To find a crystal with a net spin moment per atom of 1.79 μB, within 0.07 μB, among 9 films with (100) faces, the candidates are calculated successively with PBEsol in VASP 6.6.1. Previous calculations supply the following values of the density of states near the Fermi level for the candidates.

\begin{tabular}{lrrr}
\hline
candidate & crystal structure & film & DOS within 0.2 eV of the Fermi level (states/eV per atom) \\
\hline
Zr3FeCo2B3C3(100) & – & 10 Å, Fe at the surface & 0.556 \\
Mn2FeSn(100) & Ama2 & 4.2 Å & 0.994 \\
CaFe2P2(100) & I4/mmm & 3.8 Å & 0.904 \\
CoNiPt(100) & P4/nmm & 6.6 Å & 1.373 \\
FeCoPt(100) & Imm2 & 3.9 Å & 1.254 \\
Al4Co3Ni2Ru3(100) & P2/m & 6.1 Å & 1.153 \\
AlCo2Ni(100) & I4/mmm & 5.3 Å & 1.442 \\
La2Co2Se2O3(100) & I4/mmm & 4.0 Å & 0.679 \\
MgCuO2(100) & Pmn2\_1 & 8.3 Å & 0.552 \\
\hline
\end{tabular}

For films with (100) faces, earlier results suggest that a higher density of states near the Fermi level usually accompanies a larger net spin moment per atom, and the candidates are chosen with this in mind.

1. The first calculation, for La2Co2Se2O3(100), gives a net spin moment per atom of 0.49 μB.
2. Being too low, this value points to a crystal with a higher density of states near the Fermi level. FeCoPt(100), with 1.254 states/eV per atom, is calculated next and gives 1.77 μB.

With this value, the crystal meets the target of 1.79 μB and the search is complete after two runs.